### Screening crystals that contain tin by formation energy

This search uses PBE+D3(BJ) in GPAW 26.7.0 to calculate the formation energy of 10 crystals that contain tin, one at a time, until one comes to -0.46 eV/atom within 0.05 eV/atom.

Earlier calculations already give the mean nearest-neighbour distance of each candidate:

```
candidate          mean nearest-neighbour distance (Å)
Sn3Se5S (R3)                                    2.6674
Mo3SnSe4S4 (Pmm2)                               2.4703
SnTe (R-3m)                                     2.9442
PtSnTe4 (P-3m1)                                 2.8502
K2Sn2O3 (R-3m)                                  2.3161
Ge2Sn2SeS7 (P3m1)                               2.5167
SrSnO2 (P4mm)                                   2.2798
Ta2SnS6 (C2/m)                                  2.5029
Sn4Se3S5 (Pm)                                   2.6073
HfSnS4 (P3m1)                                   2.5595
```

The choice is guided by a trend seen earlier for crystals that contain tin: those with a larger mean nearest-neighbour distance tend to have a higher formation energy.

First up is Mo3SnSe4S4, which gives -0.55 eV/atom. The result is below the target. Moving to a larger mean nearest-neighbour distance, we try Ta2SnS6 (2.5029 Å), which gives -0.89 eV/atom. Against the rule of thumb, Ta2SnS6 took the result further from the target. Clearly mean nearest-neighbour distance is not the whole story, and we continue. Since the value falls short, we turn to Sn3Se5S, with a larger mean nearest-neighbour distance of 2.6674 Å. The result is -0.40 eV/atom. By a straight line through the two latest points, the target corresponds to a mean nearest-neighbour distance of about 2.6473 Å. We pick Sn4Se3S5, at 2.6073 Å, and get -0.48 eV/atom. This crystal meets the target, so the search is done.